We search 13 crystals that contain bismuth for a formation energy of -1.83 eV/atom within 0.09 eV/atom, running PBEsol in VASP 6.6.1 for one candidate after another. The table lists the volume per atom of each candidate, taken from earlier calculations.

```
candidate    structure  volume per atom (Å³)
GaTl5Bi6        I4/mmm                29.007
Ni2BiSb          P-6m2                17.853
BaBiO3          P2_1/c                16.392
ScFe2BiO6         C2/m                10.425
LaLuBiAs           R3m                28.362
BiSb              P2/m                32.469
Li3BiS3            R3c                19.035
CuBiSeO         P4/nmm                16.886
Al2Ga2Bi2O9       Pbam                12.369
Sr2FeBiO6       P4/mmm                13.498
BiTe          P6_3/mmc                40.118
LaSc2BiO6           R3                13.367
GaBiN2           P-4m2                15.441
```

For crystals that contain bismuth, earlier results link a larger volume per atom to a higher formation energy in most cases. This trend guides which candidate is tried next.

For LaLuBiAs, the first candidate, the calculated formation energy is -1.17 eV/atom.

The result is above the target. We move to a smaller volume per atom and try Li3BiS3 (19.035 Å³), which gives -0.97 eV/atom.

This runs against the rule of thumb. The result for Li3BiS3 lies further from the target, so the volume per atom does not tell the whole story. Since the value is too high, we choose Al2Ga2Bi2O9, whose volume per atom is smaller at 12.369 Å³. The result is -2.15 eV/atom.

From a linear estimate, the target lies at a volume per atom of about 14.177 Å³. Among the candidates left, Sr2FeBiO6 is closest with 13.498 Å³, giving -1.89 eV/atom.

With this result, the sought crystal is found and the search is complete.